Among 11 crystals of four elements, is there one whose bulk modulus comes to 41.12 GPa, within 6.00 GPa? The bulk modulus of each candidate is worked out in turn, using PET-OMat-S in UPET 0.3.1. Previous calculations supply the volume per atom of all the candidates, gathered in the table below.

\begin{tabular}{lr}
\hline
candidate & volume per atom (Å³) \\
\hline
Zr2NbVO8 (Cmm2) & 12.385 \\
SrLiGaP2 (I-4m2) & 20.049 \\
MnFe5CoNi (P4/mmm) & 11.341 \\
Na4NiPdAs4 (C2/m) & 22.247 \\
NiIr2RuSi8 (Pmmm) & 14.992 \\
Cd5Te2Se2S (Cm) & 31.494 \\
Al3GaSbAs3 (R3m) & 25.190 \\
Ga5AsP3N (Imm2) & 19.281 \\
Cr3Al2WC2 (P3m1) & 11.798 \\
ScAlIn2N4 (R3m) & 11.503 \\
CdSnTeS (P4/mmm) & 27.243 \\
\hline
\end{tabular}

Earlier results for crystals of four elements show that those with a larger volume per atom mostly have a lower bulk modulus, which helps to guide the choice.

1. We start with Zr2NbVO8, which gives 189.12 GPa.
2. Since the value is above the target, a crystal with a larger volume per atom comes next. CdSnTeS, whose volume per atom is 27.243 Å³, yields 47.82 GPa.
3. Too high, so we turn to a larger volume per atom, choosing Cd5Te2Se2S (31.494 Å³), which gives 41.21 GPa.

This crystal is the one the search set out to find.